Which of 11 crystals that contain bismuth has a Young's modulus of 186.2 GPa, within 5.0 GPa? The Young's modulus is calculated with r2SCAN in VASP 6.6.1, one candidate at a time. From previous calculations, the mean nearest-neighbour distances of the candidates are:

```
candidate,structure,mean nearest-neighbour distance (Å)
BaAuBi,P6_3/mmc,3.129
GaBiSeO6,P312,1.892
Al3GaBiAs3,R3m,2.489
Al2InBiAs2,P3m1,2.568
In2BiSb,P-4m2,2.870
Al3BiSbAs,P3m1,2.586
YPdBi,half-Heusler,2.897
Nb6BiSb,Pm-3,2.710
YBiO3,P-3m1,2.331
Ba2Ag2BiSb,P-6m2,3.115
Li3Bi,Fm-3m,2.910
```

In previous results for crystals that contain bismuth, the Young's modulus is mostly lower when the mean nearest-neighbour distance is larger. That trend guides which candidate to try.

First calculated: Al3BiSbAs, giving 82.5 GPa. Below the target. Next is GaBiSeO6, with a mean nearest-neighbour distance of 1.892 Å, which is smaller. The calculation gives 188.1 GPa. The result is within the tolerance. This is the crystal we were searching for.